Which crystal to pick among crystals that contain zinc for a target band gap

Among 11 crystals that contain zinc, the task is to find one with a band gap of 1.61 eV, within 0.10 eV. Candidates were run with HSE06 in VASP, one by one. Be aware that the structures were not relaxed with the same method. The relaxation was done earlier with PBEsol.

For each candidate the mean atomic mass is already known. It is listed here.

```json
[
  {"candidate": "ScZnAlC2", "structure": "P-4m2", "mean atomic mass (u)": 32},
  {"candidate": "K4Zn3CdO6", "structure": "P1", "mean atomic mass (u)": 40},
  {"candidate": "Zn2CdSeS2", "structure": "I-4m2", "mean atomic mass (u)": 64},
  {"candidate": "ZnO", "structure": "wurtzite", "mean atomic mass (u)": 41},
  {"candidate": "ZnHgTeS", "structure": "P3m1", "mean atomic mass (u)": 106},
  {"candidate": "Mg2Zn3CdO6", "structure": "R3", "mean atomic mass (u)": 38},
  {"candidate": "ZnCdW2O8", "structure": "P2", "mean atomic mass (u)": 56},
  {"candidate": "Zn2Cd2Te2SeS", "structure": "P3m1", "mean atomic mass (u)": 90},
  {"candidate": "Ca3ZnF8", "structure": "Cmmm", "mean atomic mass (u)": 28},
  {"candidate": "ZnCdO2", "structure": "Cmmm", "mean atomic mass (u)": 52},
  {"candidate": "ZnPbSeS", "structure": "R3m", "mean atomic mass (u)": 96}
]
```

The choice is guided by earlier results for crystals that contain zinc. In these, crystals with a higher mean atomic mass mostly have a smaller band gap.

1. First in line is Zn2CdSeS2. Its band gap is 2.50 eV.
2. The result lies above the target. We therefore moved to a higher mean atomic mass and tried Zn2Cd2Te2SeS (90 u), which gives 1.65 eV.

So this is the crystal we were after, and no further candidates need checking.